A search of crystals that contain gallium for a given shear modulus

The task is to find a crystal with a shear modulus of 28.6 GPa, within 2.0 GPa, among 12 crystals that contain gallium. The shear modulus of each candidate is computed separately with SevenNet-l3i5 in SevenNet. Earlier calculations give the following values of formation energy for the candidates.

```
candidate           formation energy (eV/atom)
AlGaInSb3 (P3m1)                       −0.1251
GdGa3O6 (R3)                           −2.1760
SrAl2GaAs (P3m1)                       −0.4446
AlGa4InAs6 (P3m1)                      −0.3319
YGa2InO6 (R3)                          −2.1399
AlGa2In2P5 (R3m)                       −0.3609
ScAl2Ga2N5 (R3m)                       −1.0584
Ga3In2Sb5 (C2)                         −0.1278
GdGa2InO6 (Cm)                         −2.0754
Ga4C (R-3m)                             0.2004
AlGa2P2N (Imm2)                        −0.4319
Al2Ga3As2P3 (Imm2)                     −0.4667
```

In earlier results for crystals that contain gallium, crystals with a higher formation energy mostly have a lower shear modulus. This rule, which applies to crystals that contain gallium, directs the search.

For Ga3In2Sb5, the first candidate, the calculation gives 15.7 GPa. This is too low, so a crystal with a lower formation energy is tried next: Al2Ga3As2P3, whose formation energy is −0.4667 eV/atom. It gives 36.0 GPa. Linear estimate from the last two points: a formation energy of about −0.3432 eV/atom. The closest remaining candidate is AlGa4InAs6, at −0.3319 eV/atom, which gives 27.5 GPa. This is the required crystal. The search took three runs.